The task is to find, among 11 films with (010) faces, one with an ionisation energy of 7.1 eV ± 0.1 eV. Candidates are calculated one after another with HSE06 in the unnamed code. Structural relaxation was not part of these runs. It had been done before, with PBE. Earlier calculations give the band gap for every candidate, as the following table shows.

| candidate | crystal structure | film | band gap (eV) |
|---|---|---|---|
| Sc2TaNbO8(010) | Cmmm | 10.4 Å | 3.437 |
| MgZn2O3(010) | Imm2 | 14.7 Å | 3.193 |
| GaIn3N4(010) | Cm | 8.7 Å | 1.391 |
| MgCd3O4(010) | Cm | 8.9 Å | 2.216 |
| Lu2YN3(010) | Immm | 4.8 Å | 1.605 |
| MgWO4(010) | P2/c | 17.3 Å | 4.869 |
| TiO2(010) | Pbca | 4.6 Å | 5.006 |
| Mg3Zn2O5(010) | Immm | 8.6 Å | 3.919 |
| GaIn4As5(010) | Imm2 | 10.8 Å | 1.177 |
| Ag4GeCS6(010) | Cm | 17.7 Å | 1.615 |
| Mg2ZnO3(010) | Immm | 4.3 Å | 3.752 |

In earlier results for films with (010) faces, those with a larger band gap mostly also had a higher ionisation energy. This trend is used to decide which candidate to try next. We start with TiO2(010). Its ionisation energy comes out as 9.3 eV. The value is too high, so the search turns to a smaller band gap: MgZn2O3(010), at 3.193 eV, gives 7.1 eV. The deviation is within the tolerance. The crystal sought has therefore been found after two runs.